Which of 9 crystals that contain chromium has a mean nearest-neighbour distance of 2.45 Å, to within 0.03 Å? To answer this, the mean nearest-neighbour distance is calculated with LDA in SIESTA 5.4.2 for one candidate at a time.

Known values of the mean atomic mass for all candidates are collected in the table below.

| candidate | mean atomic mass (u) |
|---|---|
| CrSbO3 (R3c) | 44.4 |
| VCrTe4 (P2/m) | 102.2 |
| TaNb2Cr3C6 (P-6) | 49.6 |
| CrWO6 (P4cc) | 41.5 |
| CrMoS4 (P-6m2) | 46.0 |
| CrCdS2 (R3m) | 57.1 |
| CrMoO6 (P4/mmm) | 30.5 |
| Cr2SiGeTe6 (R3) | 97.0 |
| TiCrAlC (P-3m1) | 34.7 |

The choice is guided by a trend in earlier results for crystals that contain chromium: those with a higher mean atomic mass mostly show a larger mean nearest-neighbour distance.

For TaNb2Cr3C6, the first candidate, the calculation yields 1.96 Å. Being too low, this value points to a crystal with a higher mean atomic mass. Cr2SiGeTe6, with 97.0 u, is calculated next and gives 2.55 Å. To lower the result, the search moves to a lower mean atomic mass, selecting CrCdS2 (57.1 u). The value obtained is 2.37 Å. The search concluded without a result after three runs. Taken together with the guiding criterion, the computed values indicate a mean atomic mass between 57.1 u and 97.0 u for the sought crystal, but no untried candidate lies within that range. Of the crystals studied, CrCdS2 came nearest, with 2.37 Å.